We want the pressure at which AlSb (zinc blende) has an elastic constant C11 of 103 GPa, to within 1 GPa. The runs use PBEsol in VASP. The available settings are 0, 2, 4 and 6 GPa. There are no runs at any other setting.

First run, at 0 GPa: 80 GPa. Too low at an extreme setting means the search can only move one way. The next run uses 2 GPa and returns 88 GPa. Draw a straight line through the last two points: it hits the target near 5.8 GPa. We take 6 GPa, the closest setting, and get 103 GPa. That is within the tolerance, so the search stops here.